## Which share of Se replaced by S gives the wanted lattice parameter a for BiSb3Te3Se3 (Cm)

Question: at which share of Se replaced by S does the lattice parameter a of BiSb3Te3Se3 (Cm) come to 7.09 Å, within 0.01 Å? I answer it with LDA calculations in CP2K. I have no settings other than 0, 16.7, 66.7, 83.3 and 100 % to work with.

At 0 % the result is 7.22 Å.

Since the first run sat at an extreme setting and gave too high a value, only one direction is left to search. The next run used 66.7 %. It gave 7.14 Å.

Right way, too small a step. I try 100 %, which gives 7.10 Å.

That is within the tolerance, so I stop here.

All runs described above are listed below in the order I made them.

```
share replaced (%)  a (Å)
0                    7.22
66.7                 7.14
100                  7.10
```